The question is which of 12 crystals that contain tin reaches a density of 11.00 g/cm³, within 0.30 g/cm³. I compute the candidates one by one with LDA in VASP. Below, the candidates are listed with their known mean atomic mass.

```json
[
  {"candidate": "SrSnP", "structure": "P4/nmm", "mean atomic mass (u)": 79.10},
  {"candidate": "SnO", "structure": "Cmce", "mean atomic mass (u)": 67.35},
  {"candidate": "Mg3SnO", "structure": "Pm-3m", "mean atomic mass (u)": 41.52},
  {"candidate": "BaSnF4", "structure": "P4/nmm", "mean atomic mass (u)": 55.34},
  {"candidate": "Si3Sn", "structure": "C2/m", "mean atomic mass (u)": 50.74},
  {"candidate": "SnC2", "structure": "I4/mmm", "mean atomic mass (u)": 47.58},
  {"candidate": "SnO2", "structure": "fluorite", "mean atomic mass (u)": 50.24},
  {"candidate": "SnO2", "structure": "I4_1/amd", "mean atomic mass (u)": 50.24},
  {"candidate": "Ge2Sn", "structure": "antifluorite", "mean atomic mass (u)": 87.99},
  {"candidate": "AuSn", "structure": "NiAs type", "mean atomic mass (u)": 157.84},
  {"candidate": "Tc3Sn", "structure": "P-6m2", "mean atomic mass (u)": 102.43},
  {"candidate": "CdSnAs2", "structure": "I-42d", "mean atomic mass (u)": 95.24}
]
```

Among crystals that contain tin, those with a higher mean atomic mass have mostly shown a higher density in earlier results. I relied on this when selecting candidates. SrSnP comes first, and its density is 4.89 g/cm³. Since the value is below the target, I choose AuSn, whose mean atomic mass is higher at 157.84 u. Its result is 11.90 g/cm³. That is too high, so I take a crystal with a lower mean atomic mass next: Tc3Sn, with 102.43 u. It gives 11.17 g/cm³. With this result, the search is complete. This is the crystal I was after.